Among 14 crystals that contain indium, we search for one with a formation energy of -0.443 eV/atom within 0.050 eV/atom, calculating each candidate separately with PBEsol in VASP 6.6.1.

The mean nearest-neighbour distance of each candidate is known from earlier calculations and is listed in the table below.

\begin{tabular}{lr}
\hline
candidate & mean nearest-neighbour distance (Å) \\
\hline
Sr2TaInO6 (P4/mmm) & 2.14 \\
MnInCdCu (P4mm) & 2.76 \\
Al2Ga3InP6 (C2) & 2.37 \\
Ga3In3Sb5P (P31m) & 2.58 \\
Al2GaIn2N5 (Cm) & 1.95 \\
In4AuPdSb4 (C222) & 2.79 \\
In2Pd3PCl (R3m) & 2.44 \\
In2CO (R-3m) & 2.35 \\
GaIn2SbP2 (Imm2) & 2.47 \\
In2Ag2Bi (Cm) & 2.98 \\
TiAlIn2SbAs3 (Cm) & 2.54 \\
In5AsP4 (R3m) & 2.55 \\
AlGaInBP4 (Cm) & 2.19 \\
Sc5In2N7 (I-4m2) & 2.10 \\
\hline
\end{tabular}

To guide the choice, we use a trend from earlier results for crystals that contain indium: those with a larger mean nearest-neighbour distance mostly have a higher formation energy.

To start, we take Al2GaIn2N5, which gives -0.692 eV/atom. To bring the value up, the next candidate has a larger mean nearest-neighbour distance: Sc5In2N7 (2.10 Å). It returns -1.232 eV/atom. Against the rule of thumb, the result for Sc5In2N7 moved away from the target, so mean nearest-neighbour distance is not all that counts. The search continues. As the value falls short of the target, the next candidate should have a larger mean nearest-neighbour distance. This is Al2Ga3InP6, at 2.37 Å, which gives -0.416 eV/atom. That result matches the target of -0.443 eV/atom, and the search stops after three runs.